Finding the shear strain between [11-20] and [0001] that gives Sb2Te3 (R-3m) the mean nearest-neighbour distance we want

We want the shear strain between [11-20] and [0001] at which the mean nearest-neighbour distance of Sb2Te3 (R-3m) reaches 3.0276 Å, within 0.0010 Å, and we find it with LDA calculations in SIESTA 5.4.2. The settings we can actually compute are 0, +1.2, +2.4 and +3.6 %, and that is the full list.

We begin with 0 %, which gives 3.0405 Å. Starting at an end of the range, we get a value that is too high. That leaves one direction to search in. +2.4 % comes next and gives 3.0274 Å. Close enough: the result sits within the tolerance, so the search ends here.